Isotopically pure lattice thermal conductivity at 300 K of BaF2 (fluorite) as a function of biaxial strain in the (111) plane, and where it meets the target

We want to know at which biaxial strain in the (111) plane the isotopically pure lattice thermal conductivity at 300 K of BaF2 (fluorite) comes to 8.62 W/(m K), give or take 0.09 W/(m K). The calculations were done with PBEsol in GPAW. Keep in mind that we can run it at -3, -2, -1 and 0 %, and at no other setting.

The first run was at 0 %, with a result of 6.74 W/(m K).
The first run was at one end of the available settings, and its result came out too low. That leaves only the settings on one side, so the next run used -1 %, which gives 7.50 W/(m K).
The result moved towards the target but didn't reach it, so I went on to -2 %, which gave 8.24 W/(m K).
The direction was right, but the step was too small. The next run, at -3 %, gave 8.62 W/(m K).
That meets the target within the tolerance, so there was no need to go further. In all, the search used four runs.